The thickness of a film with (110) faces required for the minimum direct gap of AlN (zinc blende) to reach 3.815 eV, within a tolerance of 0.040 eV, is located by a series of HSE03 runs in VASP. The geometries used here were obtained from an earlier relaxation with PBE. The search was confined to the discrete settings 4.7, 6.2, 7.8 and 9.3 Å.

A value of 3.053 eV results from the initial calculation at 4.7 Å. The value from the first run at an extreme setting was found to be too low, which left settings on one side only. 7.8 Å was taken next and gave 3.636 eV.

The change was in the correct direction yet insufficient. A run further along, at 9.3 Å, yields 3.821 eV. This result is within the tolerance, so the search was concluded.